## The share of Si replaced by Ge at which Si (diamond) attains a prescribed density

For Si (diamond), the share of Si replaced by Ge is sought at which the density equals 3.4 g/cm³ within a tolerance of 0.1 g/cm³. The calculations use PET-OMat-S in UPET. At settings other than 0, 25, 50, 87.5 and 100 %, no runs could be done.

The first run, at 87.5 %, gives 4.8 g/cm³. The value lies above the target. To establish the direction of change, a further run is made at 25 %, which yields 3.1 g/cm³. Since the results at 25 % and 87.5 % bracket the target, a run is made at 50 %, which lies between them. It yields 3.8 g/cm³. Of the two neighbouring settings 25 % and 50 %, whose results bracket the target of 3.4 g/cm³, neither lies within the tolerance. The best available value is 3.1 g/cm³, obtained at 25 %. A linear interpolation places the target at about 36 %.